### Crystals that contain nitrogen with a chosen effective electron mass

Here we look for a crystal among 13 crystals that contain nitrogen with an effective electron mass of 1.11 mₑ, within 0.03 mₑ, calculating the effective electron mass with PBEsol in VASP 6.6.1 candidate by candidate.

The table below lists the band gap of each candidate, taken from earlier calculations.

```
candidate    structure  band gap (eV)
BaCSIN          P2_1/m          3.312
YSc2Ga3N6           C2          1.353
ZnGeN2            R-3m          0.746
GaInN2           P-3m1          0.420
Hf4SiGeN8         C2/m          0.856
Y2ScAlGa4N8       C2/m          1.307
Zr3Si3N8            Pm          1.887
Al3Ga3As5N        P31m          0.589
Y2ScGaN4         P-42m          0.510
ScIn6BN8         P-42m          0.360
Y4InN5            R-3m          0.640
ZrSi2N4            R3m          2.099
ZrZnN2            Ima2          0.843
```

Among crystals that contain nitrogen, a larger band gap has mostly gone with a larger effective electron mass in earlier results. That is a useful guide for picking the next candidate.

The first candidate is YSc2Ga3N6, and its effective electron mass comes out as 0.46 mₑ. That is below the target. Next comes BaCSIN, with a larger band gap of 3.312 eV, and it gives 1.13 mₑ. This is the crystal that was being looked for, so the search ends here.